Lattice parameter a of Ga2Ge2Se5 (P-3m1) as a function of pressure

For Ga2Ge2Se5 (P-3m1), the pressure is sought that gives a lattice parameter a of 3.83 Å to within 0.01 Å. Each setting is evaluated with rev-vdW-DF2 in CP2K 2026.2. Calculations are available only at 0, 2, 4 and 6 GPa, so the question can be answered only for these settings.

At 0 GPa, the initial calculation yields 3.87 Å. It is known that pressure usually shortens the lattice parameters. With the current value too high, the search therefore continues at 2 GPa, where the result is 3.83 Å. The result is close enough to the target value of 3.83 Å, so the search ends after two runs.